The lattice parameter b of NiPdPt2Si4 (Pm) depends on the pressure. We seek the setting that gives 3.44 Å, within 0.01 Å, using calculations with LDA in SIESTA. The admissible settings for a run are 0, 2, 4 and 8 GPa. No other values can be treated.

A first calculation at 0 GPa gives a value of 3.49 Å. As the value found so far is too high and pressure usually shortens the lattice parameters, the search continues with 2 GPa. The result at this setting is 3.47 Å. From a linear estimate based on the last two runs, the target should be reached at about 5.0 GPa. The run at 4 GPa, the nearest possible setting, gives 3.46 Å. A linear estimate from the last two results places the target near 8.0 GPa. We therefore run at 8 GPa, the nearest setting available, and obtain 3.44 Å. The target of 3.44 Å is reached at 8 GPa, where the value is 3.44 Å. The search took four runs in total.